## Searching crystals that contain sulfur for a target effective hole mass

The aim is to find, among 8 crystals that contain sulfur, one whose effective hole mass is 1.82 mₑ to within 0.01 mₑ. Each candidate is calculated in turn with GLLB-SC, using GPAW 26.7.0. Before these calculations, all structures were relaxed with PBEsol. For each candidate, the minimum direct gap from earlier calculations is as follows.

```
candidate,minimum direct gap (eV)
Zn3Sb2S2Cl8 (C2/m),4.631
Be2HgS3 (P3m1),2.239
MgZnSeS (R3m),3.420
ScCuS2 (P3m1),2.872
ZnCdSeS (R3m),2.272
Zn3Cd3Te5S (Cm),1.348
Zn3BeS4 (P3m1),4.334
CdS (zinc blende),2.359
```

Among crystals that contain sulfur, a larger minimum direct gap has mostly gone with a larger effective hole mass in earlier results. We use that to guide the choice.

The search begins with Be2HgS3. Its effective hole mass is 0.65 mₑ. That is too low, so a crystal with a larger minimum direct gap is next: Zn3Sb2S2Cl8, whose minimum direct gap is 4.631 eV. It gives 1.82 mₑ. This is the crystal we were looking for, so the search stops here.